**Finding the strain along [001] under uniaxial stress that gives TaNb2C3 (Immm) a chosen volume per atom**

At what strain along [001] under uniaxial stress does the volume per atom of TaNb2C3 (Immm) come to 10.85 Å³, within 0.01 Å³? To answer this, we carried out PBEsol calculations with Quantum ESPRESSO. Only the settings -2.25, -1.5, -0.75 and 0 % are accessible in these calculations.

Starting at −0.75 %, we obtain 10.94 Å³.

Our value is too high. We know that stretching a crystal usually gives it more volume, so the next setting to try is −2.25 %, and it yields 10.85 Å³.

This is within the tolerance, so the search is complete.